At which share of Si replaced by Sn does the density of SiGe (zinc blende) reach 4.016 g/cm³, within 0.090 g/cm³? LDA calculations in VASP are used to find out. Runs are available only at 0, 25, 50, 75 and 100 %.

The search starts at 50 %, where the value is 5.037 g/cm³.

Since the result lies above the target and the direction of change is not yet known, a second run follows at 0 %: 4.010 g/cm³.

The result matches the target of 4.016 g/cm³ within the tolerance, so the search stops after two runs.